## Search among crystals of space group R-3m for a crystal with a given estimated Vickers hardness

Which of 9 crystals of space group R-3m has an estimated Vickers hardness of 9.0 GPa within 1.0 GPa? The estimated Vickers hardness is calculated with PBEsol in the unnamed code, one candidate at a time.

Previously calculated bulk moduli of the candidates are given in the table below.

| candidate | bulk modulus (GPa) |
|---|---|
| Ge5SnN8 | 217.56 |
| SiSn4 | 47.21 |
| SiGe5N8 | 244.38 |
| GaP | 78.33 |
| SiSn | 53.28 |
| SiGe4 | 73.22 |
| SiC4 | 300.84 |
| SiGe | 81.15 |
| Si3Ge3N8 | 272.64 |

The choice uses the trend found earlier for crystals of space group R-3m: a higher bulk modulus mostly comes with a higher estimated Vickers hardness. For the first candidate, SiC4, the estimated Vickers hardness is 41.0 GPa. Being too high, the result calls for a lower bulk modulus. SiSn4, with 47.21 GPa, gives 3.6 GPa. A straight line through the last two results puts the target at a bulk modulus of about 83.83 GPa. Of those left, SiGe (81.15 GPa) comes nearest and gives 8.5 GPa. The search therefore ends here, with this crystal as the one sought.